### Pressure required for a target lattice parameter c in MgTe (wurtzite)

The aim is the pressure at which MgTe (wurtzite) has a lattice parameter c of 7.3724 Å, within 0.0100 Å. Runs with PET-MAD-S 1.6 in UPET are used to find it. The available settings are limited to 0, 1.5, 3 and 6 GPa.

The run at 0 GPa comes first and gives 7.4693 Å.

So far the value was too high. The next setting, 1.5 GPa, lies on the side indicated by the fact that pressure usually shortens the lattice parameters. Its result was 7.3753 Å.

This is within the tolerance. The search ends after two runs.